Among 15 crystals of three elements, we search for an elastic constant C33 of 89 GPa, with a tolerance of 10 GPa. The elastic constant C33 is calculated for one candidate after another, with MACE-MPA-0 in MACE. The table below lists the volume per atom of each candidate. These values come from earlier calculations.

```
candidate            volume per atom (Å³)
ZrCo2Pt2 (I4/mmm)                   16.06
ZnSiTe3 (R3c)                       26.96
Al6WO12 (R-3)                        9.34
GeSnS2 (P4/mmm)                     22.72
ZnPbTe2 (R-3m)                      29.19
Al3CoCu (P3m1)                      14.11
Zn2In2O5 (P6_3/mmc)                 13.52
GaRu3Ge2 (P6/mmm)                   16.86
Ni3AgBi (P-6m2)                     16.51
ZnGeO3 (R-3)                        10.33
CaPbO2 (P-6m2)                      16.18
ZnPbSe2 (R-3m)                      24.08
Li6CdO4 (P4_2/nmc)                  10.21
LaSi2Ge2 (P-3m1)                    21.84
TiAl2Ru3 (P4/mmm)                   13.92
```

For crystals of three elements, earlier results show that the volume per atom and the elastic constant C33 mostly move in opposite ways. So a larger volume per atom points to a lower elastic constant C33. I chose candidates with this in mind. First we calculate Li6CdO4. It gives 160 GPa. The value is too high, so the next crystal needs a larger volume per atom. We try TiAl2Ru3 (13.92 Å³) and get 402 GPa. TiAl2Ru3 did not behave as expected. Its result is further from the target. This shows that volume per atom is not the only factor. We keep searching. Since the result is too high, we look for a larger volume per atom. ZnPbTe2 has 29.19 Å³. Its result is 73 GPa. From the last two results, a straight line suggests a volume per atom near 28.45 Å³. We take ZnSiTe3, whose volume per atom is 26.96 Å³. The result is 63 GPa. With ZnSiTe3, we got further from the target. This does not fit the rule of thumb. The volume per atom is only part of the story. The search continues. Since the result is too low, we look for a smaller volume per atom. GeSnS2 has 22.72 Å³. Its result is 149 GPa. A straight line through the last two results puts the target at a volume per atom of about 25.68 Å³. Of the crystals left, ZnPbSe2 comes closest, at 24.08 Å³. It gives 92 GPa. This is within the tolerance. So this crystal is the one, found after six runs.